# Finding the biaxial strain in the (001) plane that gives BaMoO4 (I4_1/a) a chosen strain normal to the plane

The question is which biaxial strain in the (001) plane brings the strain normal to the plane of BaMoO4 (I4_1/a) to 1.60 %, within 0.30 %. Calculations with PBEsol in Quantum ESPRESSO 7.5 answer it. The set of possible settings is limited to -3, -1.5, +1.5 and +3 %.

The first run, at +1.5 %, gives -1.55 %. So far the result is too low. Since a crystal that is stretched in a plane usually gets thinner across it, the next setting is -3 %. It gave 3.35 %. A straight line through the last two runs reaches the target near -1.4 %. The nearest available setting is -1.5 %. It gives 1.64 %. The value falls inside the tolerance. The search took three runs in all.